Searching films that contain nitrogen for a given band gap

We have 10 films that contain nitrogen, and we want the one whose band gap comes to 2.320 eV, give or take 0.090 eV. Each candidate gets its own PBEsol calculation in Quantum ESPRESSO. We start from what earlier calculations tell us about the mean nearest-neighbour distance of each candidate:

| candidate | crystal structure | film | mean nearest-neighbour distance (Å) |
|---|---|---|---|
| Ta3WN4(100) | Imm2 | 7.3 Å | 2.12 |
| GaIn3N4(010) | Cm | 5.2 Å | 2.00 |
| AlBPN(11-20) | P3m1 | 9.5 Å | 1.71 |
| Ta3CN2(010) | Ama2 | 13.5 Å | 2.05 |
| BN(110) | zinc blende | 8.9 Å | 1.52 |
| HfTiNbN3(010) | Imm2 | 4.4 Å | 2.13 |
| AlInSbN(11-20) | P3m1 | 9.7 Å | 2.11 |
| GaN(110) | zinc blende | 9.6 Å | 1.91 |
| Sc2Al5Ga3N10(11-20) | – | 8 Å, Sc at the surface | 1.88 |
| InAlN2(100) | Pna2_1 | 8.6 Å | 1.89 |

Earlier results give a useful rule for films that contain nitrogen: where the mean nearest-neighbour distance is larger, the band gap is mostly smaller. We let this guide the choice.

We start with GaN(110), and its band gap comes out as 1.593 eV. With the value below the target, AlBPN(11-20) is tried next for its smaller mean nearest-neighbour distance of 1.71 Å. The result is 1.520 eV. With AlBPN(11-20) we actually got further from the target, which the rule of thumb didn't predict. Clearly the mean nearest-neighbour distance doesn't decide everything. As the result falls short of the target, BN(110), with a smaller mean nearest-neighbour distance of 1.52 Å, is calculated next and gives 2.231 eV. This is the one, so we stop the search here.